Crystals that contain zinc with a chosen formation energy

The task is to find, among 14 crystals that contain zinc, one with a formation energy of -0.695 eV/atom, within 0.060 eV/atom. Candidates are calculated one by one with PBEsol in VASP 6.6.1.

From earlier calculations, the mean nearest-neighbour distance is known for every candidate. It is listed below.

| candidate | structure | mean nearest-neighbour distance (Å) |
|---|---|---|
| HfZnO3 | R32 | 2.02 |
| MgZn2Au3 | P-3m1 | 2.67 |
| Zn2CdTe2O | Cm | 2.25 |
| Zn13Co | C2/m | 2.52 |
| MgZn2CdO4 | Cm | 1.99 |
| Mg2ZnCuS4 | P4mm | 2.46 |
| Cs4ZnHgCl8 | Pm | 2.67 |
| ZnHg2Te3 | C2 | 2.69 |
| MnZnSe2 | Cm | 2.44 |
| Zn6CdHgS8 | P3m1 | 2.35 |
| ZnCrSi | C2 | 2.41 |
| Mg3ZnSe2S2 | Fmm2 | 2.42 |
| ZnCd3Te4 | Cmmm | 2.83 |
| K4ZnCd3O6 | P1 | 2.23 |

For crystals that contain zinc, a larger mean nearest-neighbour distance mostly goes with a higher formation energy. We use this to pick the next candidate.

The search begins with Zn13Co, whose formation energy is -0.062 eV/atom.

Since the result is too high, the next candidate has a smaller mean nearest-neighbour distance. This is Zn6CdHgS8, with 2.35 Å. Its result: -0.685 eV/atom.

Zn6CdHgS8 gives -0.685 eV/atom. This meets the target of -0.695 eV/atom. The search took two runs.